## Tuning the static permittivity of HfNF (half-Heusler) by strain along [111] under uniaxial stress

For HfNF (half-Heusler), we look for the strain along [111] under uniaxial stress that gives a static permittivity of 29.08 within 0.08. The static permittivity is calculated with PBEsol, using the unnamed plane-wave code. The available settings are -3.6, -2.4, -1.2 and 0 %. Values between them cannot be run.

At 0 %, the first run gives 29.64. The result of the first run, made at the edge of the range of settings, was above the target. This leaves settings on one side only. Of these, −2.4 % is run next, with the result 28.85.

A linear estimate from the last two runs puts the target near −1.7 %. We use the closest available setting, −1.2 %. It gives 29.25. Here the search stops without success. The closest result is 29.25, from −1.2 %. It is one of two neighbouring settings, −2.4 % and −1.2 %, whose results lie on either side of the target of 29.08. Neither is within the tolerance. A straight line between these two results meets the target at about −1.7 %.